The goal here is to find, among 12 crystals of space group Imma, one with a maximum zone-centre phonon frequency without LO shift of 225.1 cm⁻¹, within 20.0 cm⁻¹. Candidates were calculated one after another with MACE-MPA-0 in MACE. For reference, here is the bulk modulus of every candidate, taken from previous calculations.

```
candidate,bulk modulus (GPa)
CrCu2O4,148
VCrSe4,36
MnCdGeO4,130
AlNiCu,139
ScAlO3,183
HfSnS4,42
MgZnGeO4,145
YCoCu,101
HfVMn,189
ZrSnS4,40
TaAlCu,190
TiSnS4,46
```

Among crystals of space group Imma, a higher bulk modulus has mostly gone with a higher maximum zone-centre phonon frequency without LO shift in earlier results, and the search uses this. The first candidate is MnCdGeO4, whose maximum zone-centre phonon frequency without LO shift comes out at 577.0 cm⁻¹. Too high, so we looked for a lower bulk modulus. The choice is VCrSe4, whose bulk modulus is 36 GPa, and the result is 237.3 cm⁻¹. This crystal is the one we were looking for, so the search stops here.